### Screening crystals that contain arsenic for a given effective hole mass

This brief looks among 12 crystals that contain arsenic for one with an effective hole mass of 1.38 mₑ, with a tolerance of 0.05 mₑ. Runs use MS2 in VASP 6.6.1, one candidate at a time.

For each candidate, the minimum direct gap is already known from earlier calculations:

| candidate | structure | minimum direct gap (eV) |
|---|---|---|
| AlGaSbAs | R3m | 0.9 |
| Al2GaSb2As | P3m1 | 0.8 |
| Al3Ga2AsP4 | Imm2 | 1.9 |
| B6As | R-3m | 3.2 |
| CaAs2C | R-3m | 0.9 |
| SrAs2O6 | P-31m | 4.2 |
| KAs4ClO6 | P6/mmm | 3.8 |
| Al2AsP | R3m | 2.6 |
| AlGaAsP | R3m | 1.7 |
| Al3Ga2Sb4As | Imm2 | 0.9 |
| KAs4BrO6 | P6/mmm | 3.6 |
| KAs4IO6 | P6/mmm | 3.3 |

Guide for the choice: in earlier results for crystals that contain arsenic, crystals with a larger minimum direct gap have mostly had a larger effective hole mass.

My first run is for KAs4IO6. The effective hole mass is 0.92 mₑ. The result is below the target. Next is KAs4ClO6, whose minimum direct gap is larger at 3.8 eV. It gives 1.38 mₑ. The result is close enough to 1.38 mₑ. I take this crystal as the answer.